# Which of the crystals of space group I4_1/amd has the wanted mean nearest-neighbour distance

The question is which of 11 crystals of space group I4_1/amd has a mean nearest-neighbour distance of 2.2409 Å to within 0.0300 Å. The mean nearest-neighbour distance is obtained candidate by candidate from SevenNet-0 calculations in SevenNet 0.13.0.

The following list gives the known mean atomic mass for all candidates.

```
candidate	mean atomic mass (u)
LuVS4	59.0
LiFeF4	23.1
TiS2	37.3
CrB	31.4
Sn	118.7
GdVO4	45.4
TiO2	26.6
ZrSiS4	41.3
TiSe2	68.6
TaBiO4	75.7
MgZnF4	27.6
```

For crystals of space group I4_1/amd, earlier results indicate that the mean atomic mass and the mean nearest-neighbour distance mostly rise together, with a higher mean atomic mass going with a larger mean nearest-neighbour distance. We let this guide the search. The first candidate is MgZnF4, whose mean nearest-neighbour distance comes out at 2.1677 Å. As this falls short, the next choice is CrB, whose mean atomic mass of 31.4 u is higher, and its result is 1.9701 Å. Contrary to the rule of thumb, CrB takes us further from the target. The mean atomic mass evidently does not decide everything, and we go on from here. Since the result is below the target, we turn to a crystal with a higher mean atomic mass, namely LuVS4 (59.0 u). It gives 2.2507 Å. This is the crystal we were looking for, so the search ends here after three runs.